## Which pressure brings ZrH (P4_2/mmc) to the set volume per atom

The question is at which pressure the volume per atom of ZrH (P4_2/mmc) comes to 11.947 Å³, within 0.060 Å³. It is settled by PBE calculations run in Quantum ESPRESSO. The settings open to us are limited to 0, 3, 6 and 12 GPa.

Run one is at 0 GPa and gives 13.096 Å³. Pressure lowers the volume per atom. With the current value too high, that points to 3 GPa, which gives 12.771 Å³. The last two runs give a linear estimate of about 10.6 GPa. Nearest available: 12 GPa, with 11.976 Å³. The search ends with this run, as the result lies within the tolerance.